## Finding the pressure that gives RbF (rock salt) a chosen minimum direct gap

At which pressure does the minimum direct gap of RbF (rock salt) reach 9.531 eV, within 0.020 eV? We answer this with G0W0@PBE calculations in VASP 6.6.1. The crystal structures used here come from an earlier relaxation with PBEsol. The calculations cover only the settings 0, 1, 2 and 3 GPa.

At 1 GPa, the starting point, the calculation yields 9.283 eV. We are below the target but cannot yet tell which way to move, so we calculate at 0 GPa as well. This gives 9.115 eV.

The last step goes the wrong way, so we turn to 2 GPa, on the other side. It gives 9.373 eV. Drawing a straight line through the last two results, we expect the target at about 3.2 GPa. The nearest setting we can use is 3 GPa, which yields 9.534 eV. The result is close enough to the target of 9.531 eV, so no further run is needed.